Using PBE in SIESTA 5.4.2, candidates from 10 crystals that contain tungsten are calculated one after the other until one has a formation energy within 0.040 eV/atom of 0.493 eV/atom.

From earlier runs, the mean nearest-neighbour distance of each candidate is as follows.

```
candidate,mean nearest-neighbour distance (Å)
NbW3 (Cu3Au type),2.89
Nb2WCN2 (P3m1),2.21
WS3 (ReO3 type),2.34
WSi2 (P6/mmm),2.54
NbW2CN2 (P-6m2),2.21
NbCo6W (P-6m2),2.49
CuRuW2 (I4/mmm),2.72
W2MoSi5Ge (I4mm),2.62
NbW2Si6 (Fmmm),2.64
W3Mo3B2P2 (Amm2),2.27
```

Earlier results for crystals that contain tungsten show that those with a larger mean nearest-neighbour distance mostly have a higher formation energy. This guides the choice among the candidates.

1. For Nb2WCN2, the first candidate, the calculated formation energy is −0.924 eV/atom.
2. Below target, so the next pick is NbW3, whose mean nearest-neighbour distance, 2.89 Å, is larger. Result: 0.498 eV/atom.

This is the crystal we were looking for, so the search stops here.